## Which of the crystals that contain zinc has the wanted band gap

Using GPAW with PBE0@PBE, we calculate the band gap of 11 crystals that contain zinc one at a time, until one reaches 2.047 eV within 0.100 eV. Before these calculations, the structures were relaxed with a different method, PBE.

The following table shows the mean atomic mass for all candidates, taken as known.

| candidate | structure | mean atomic mass (u) |
|---|---|---|
| Zn2Pb4Te5Se | Pm | 139.7 |
| ZnBeTeSe | P3m1 | 70.2 |
| Ba2Zn3PbO6 | C2 | 64.5 |
| Li2ZnSiGeO6 | P2 | 25.1 |
| ZnCdO2 | Pmn2_1 | 52.4 |
| Zn3CdTe2Se2 | Cmm2 | 90.2 |
| Zn3Te2Se | P6_3mc | 88.4 |
| ZnCdW2O8 | P2 | 56.1 |
| Mg2ZnCdO4 | P4mm | 36.3 |
| ZnS | wurtzite | 48.7 |
| MgZn3Se2S2 | P3m1 | 55.3 |

Earlier results for crystals that contain zinc show that those with a higher mean atomic mass mostly have a smaller band gap. We use this to guide the choice of candidates.

We start the search with MgZn3Se2S2 and obtain 3.213 eV. That lies above the target, so we look for a higher mean atomic mass. The choice is Zn3Te2Se, whose mean atomic mass is 88.4 u, and the result is 2.047 eV. This crystal is the one we were looking for, so the search ends here.